## Exercise: finding a wanted density among crystals of two elements

Problem: which of 12 crystals of two elements has a density of 7.77 g/cm³, within 0.20 g/cm³? We calculate the density one candidate at a time, with PET-OMat-S in UPET. For all candidates, the mean atomic mass is known in advance. The values are as follows.

```
candidate    structure  mean atomic mass (u)
LuS2            P4/nmm                 79.70
SrCa5             C2/m                 48.00
ZnN        zinc blende                 39.69
Al2O3              R-3                 20.39
Cr2Se3             R-3                 68.18
Al3Pt             R-3m                 69.01
Co3Cu            P-6m2                 60.09
Si11C               C2                 26.75
LaFe5           P6/mmm                 69.69
LuAl2      cubic Laves                 76.31
LaAg2           P6/mmm                118.22
TiGe3            Pm-3n                 66.44
```

Earlier results for crystals of two elements show a trend. Those with a higher mean atomic mass mostly have a higher density. We use this to guide the choice.

The search begins with Al3Pt, which gives 7.16 g/cm³.

The result falls short of the target. The next candidate should have a higher mean atomic mass. We take LuAl2, whose mean atomic mass is 76.31 u, and obtain 6.52 g/cm³.

This is unexpected. The result for LuAl2 is further from the target, although its mean atomic mass pointed the other way. Other factors besides the mean atomic mass must matter. We carry on. We are below the target. We therefore move to a higher mean atomic mass. The candidate LuS2 has 79.70 u and gives 7.07 g/cm³.

This is too low. So we choose a crystal with a higher mean atomic mass: LaAg2, with 118.22 u. It gives 7.88 g/cm³.

The result agrees with the target 7.77 g/cm³ within the tolerance. The search ends with this crystal after four runs.